### Pressure needed for a given lattice parameter c in In8Te6SeS (Cmm2)

We look for the pressure that brings the lattice parameter c of In8Te6SeS (Cmm2) to 11.67 Å, within 0.03 Å, using PET-MAD-S 1.6 calculations in UPET 0.3.1. Only the settings 0, 1, 2 and 3 GPa are available for runs.

The first run, at 0 GPa, gives 11.90 Å. 2 GPa is chosen next, because the value is too high and pressure usually shortens the lattice parameters. It gives 11.48 Å.

The last two runs give a linear estimate of about 1.1 GPa. At 1 GPa, the nearest available setting, the result is 11.67 Å. This matches the target of 11.67 Å within the tolerance, so the search ends after three runs.